**TiCo8Mo3 (P-4m2): finding the biaxial strain in the (001) plane that gives the wanted volume per atom**

For TiCo8Mo3 (P-4m2), which biaxial strain in the (001) plane gives a volume per atom of 11.496 Å³? A result within 0.020 Å³ counts. We find out with PBEsol in VASP 6.6.1. Keep the available settings in mind. They are -1, 0, +1 and +2 %, and nothing in between.

At 0 %, the first run gives 11.630 Å³. With the value too high, we look to what we know: stretching a crystal usually gives it more volume. This points to -1 %, which gives 11.505 Å³. That falls within the tolerance. We are done after two runs.